At what biaxial strain in the (100) plane does the density of Co4Pd (I4/mmm) reach 9.903 g/cm³, within 0.020 g/cm³? We answer this with PBEsol calculations in Quantum ESPRESSO. Pick from -1.5, -0.75, 0, +0.75 and +1.5 %. Those are the only settings we can run.

Our first setting is −0.75 %. It gives 10.083 g/cm³. With the value too high, we look to what we know: stretching a crystal usually lowers its density. This points to 0 %, which gives 9.990 g/cm³. Draw a straight line through the last two results. It hits the target near +0.70 %. We run at +0.75 %, the closest setting we have, and get 9.894 g/cm³. Good, that is within the tolerance. No more runs are needed.

For reference, the table collects every run described so far. They appear in the order they were made.

```
strain (%)	density (g/cm³)
-0.75	10.083
0	9.990
0.75	9.894
```